The target was an elastic constant C12 of 77 GPa, with a tolerance of 2 GPa, and the candidates were 9 crystals that contain gold. Each run used PBE in GPAW and covered a single candidate. From earlier calculations, the formation energy was available for all candidates, as shown here.

```
candidate,formation energy (eV/atom)
MgAu (CsCl type),-0.6220
CsRbAu2 (Heusler),-0.3054
Ni2AuSn (Heusler),-0.1026
BaAuBi (P6_3/mmc),-0.8202
InAu (CsCl type),-0.1174
LaAu3 (P4/mmm),-0.5156
ScAuSn (half-Heusler),-0.7830
MgAuSn (half-Heusler),-0.4574
Nb3Au (Pm-3n),-0.1099
```

For crystals that contain gold, earlier results indicated that a higher formation energy mostly went with a higher elastic constant C12. We used this to choose among the candidates.

We began with CsRbAu2 and obtained 7 GPa.

The value lay below the target, so the search moved to a higher formation energy. For Ni2AuSn, with -0.1026 eV/atom, the calculation gave 147 GPa.

The last value exceeded the target, so InAu, with its lower formation energy of -0.1174 eV/atom, was calculated next, giving 65 GPa.

Since the value was below the target, the search moved to a higher formation energy with Nb3Au, at -0.1099 eV/atom, which gave 104 GPa.

The search was closed after four runs. Based on what had been computed and on the rule that steered the choice of candidates, a formation energy between -0.1174 eV/atom and -0.1099 eV/atom was expected for the wanted crystal. No untried candidate fell between those bounds. The result nearest to the goal was 65 GPa, obtained for InAu.